Among 12 crystals of space group I-42d, a crystal with a band gap of 1.1 eV, within 0.1 eV, was sought. Candidates were calculated one after another with PBE in VASP. Before the search, the formation energy of each candidate was known from earlier calculations. The values were these.

| candidate | formation energy (eV/atom) |
|---|---|
| SiS2 | -0.63 |
| CrS2 | -0.35 |
| BeSiN2 | -1.22 |
| AlAgSe2 | -0.62 |
| CuBS2 | -0.35 |
| ZnSiSb2 | 0.03 |
| In2SbAs | 0.01 |
| SnSe2 | -0.31 |
| VS2 | -0.62 |
| SiTe2 | -0.05 |
| Si2PbN4 | -0.24 |
| GeSnN2 | 0.34 |

In earlier results for crystals of space group I-42d, those with a higher formation energy had mostly shown a smaller band gap. The candidates were selected on this basis.

The first candidate was GeSnN2, with a band gap of 0.0 eV. Since the value was below the target, the search moved to a lower formation energy with In2SbAs, at 0.01 eV/atom, which gave 0.0 eV. This was too low, so a crystal with a lower formation energy came next: CrS2, with -0.35 eV/atom. It gave 0.0 eV. A result that low called for a lower formation energy. The next candidate, SiS2, with a formation energy of -0.63 eV/atom, gave 3.3 eV. The value lay above the target. AlAgSe2, with a higher formation energy of -0.62 eV/atom, was calculated next and gave 1.1 eV. This crystal was the one sought, and no further candidates were examined.